A search of crystals that contain aluminium by band gap

There are 13 crystals that contain aluminium to choose from. The target is a band gap of 3.732 eV, with a tolerance of 0.200 eV. The candidates are calculated one after another with mBJ in VASP 6.6.1. A relaxation with PBE was done first. The calculations here use the resulting structures. The mean atomic mass is already known for every candidate. It is listed in the table below.

| candidate | mean atomic mass (u) |
|---|---|
| Al5AgS8 (F-43m) | 36 |
| ScAl2GaO6 (R3) | 26 |
| TiAl2PbO6 (I-42m) | 41 |
| SrZrAl2O6 (I-42m) | 33 |
| ScAl2InN4 (Pm) | 34 |
| YAlN2 (Ima2) | 36 |
| Al4GaIn3As2P6 (Cm) | 54 |
| Al8Bi2Sb3As3 (Fmm2) | 76 |
| AlGaN2O8 (C2) | 21 |
| AlInAs2 (R3m) | 73 |
| InAlN2 (R-3m) | 42 |
| Al2InN3 (P-3m1) | 35 |
| Al2Ga3As3P2 (Imm2) | 55 |

Earlier results for crystals that contain aluminium show a trend. Those with a higher mean atomic mass mostly have a smaller band gap. We use this to guide the choice.

For the first run, I chose Al2InN3. Its calculated band gap is 3.324 eV.

This is too low. The next choice is SrZrAl2O6, which has a lower mean atomic mass of 33 u. Its result is 3.832 eV.

The result lies within the tolerance. This crystal is the answer, found after two runs.